**Worked example: tuning the minimum direct gap of MgSn5O6 (Pm) through the pressure**

Suppose we need MgSn5O6 (Pm) with a minimum direct gap of 0.915 eV, within 0.020 eV. Which pressure achieves this? Calculations with PBE in GPAW will tell. Before these calculations, all structures were relaxed with a different method, r2SCAN+D3(BJ). Calculations are available only at the following settings: 0, 2.5, 5 and 7.5 GPa.

To start, we try 7.5 GPa, which gives 0.837 eV. Here the first result is too low, and it came from an extreme setting. That leaves settings on one side only. Taking 5 GPa next, we obtain 0.903 eV. We have reached the target of 0.915 eV within the tolerance, so we stop.